# Finding a target minimum direct gap among crystals of space group P3m1

Among 9 crystals of space group P3m1, I looked for one with a minimum direct gap of 1.50 eV to within 0.06 eV, running G0W0@LDA in ABINIT on one candidate after the other. All geometries come from an earlier relaxation with LDA.

Every candidate has a known mean atomic mass, shown in the following table.

| candidate | mean atomic mass (u) |
|---|---|
| Al2InAs3 | 65.6 |
| Cd3Te2Se | 111.9 |
| Al2AsP | 40.0 |
| Al2InSb3 | 89.0 |
| YScAlN3 | 33.8 |
| Al3AsP2 | 36.3 |
| Zn2CdSe3 | 80.0 |
| Zn3Te2Se | 88.4 |
| Al2InP3 | 43.6 |

For crystals of space group P3m1, earlier results link a higher mean atomic mass to a smaller minimum direct gap in most cases. This is used to pick the next candidate.

The search begins with Al2InSb3, which gives 1.18 eV. The result is below the target, so I moved to a crystal with a lower mean atomic mass, namely Zn2CdSe3 at 80.0 u. It gives 1.54 eV. Zn2CdSe3 meets the target of 1.50 eV with 1.54 eV, after two runs.